This entry follows a search through 12 crystals that contain nitrogen for a density of 9.188 g/cm³, within 0.300 g/cm³. Each candidate is calculated in turn with r2SCAN, using VASP.

Here is the mean atomic mass of every candidate, known beforehand:

```
candidate  structure  mean atomic mass (u)
Zr2TiMoN4       P2/m                  47.8
HfTi2CN2        Imm2                  52.4
AlBPN           Pmm2                  20.7
TaNbN2          C2/m                  75.5
TiMoN2          R-3m                  43.0
Nb2CN             Pm                  53.0
ZrW2N3         P-3m1                  83.5
BaN2          I4/mmm                  55.1
NbCr2MoN2       P4mm                  53.5
Ga3As2N        I-4m2                  62.2
Sc6AlInN8         P2                  32.7
Ti3N2O3           Cm                  27.5
```

For crystals that contain nitrogen, earlier results point to a rule: a higher mean atomic mass usually means a higher density. That guides the choice of candidates.

The search begins with BaN2, at 4.973 g/cm³. The result is below the target, so the next candidate should have a higher mean atomic mass. ZrW2N3, with 83.5 u, comes out at 12.888 g/cm³. The last two results, joined by a straight line, point to a mean atomic mass near 70.2 u. Of the remaining crystals, TaNbN2 fits best (75.5 u). Its result is 11.585 g/cm³. Going by a linear estimate through the last two results, the target needs a mean atomic mass of about 60.8 u. Next is Ga3As2N, closest at 62.2 u, which gives 5.609 g/cm³. No match this time. For the target (9.188 g/cm³), the results and the selection rule point to a mean atomic mass somewhere between 62.2 u and 75.5 u, and none of the candidates left to try lies there. Closest so far: TaNbN2, with 11.585 g/cm³.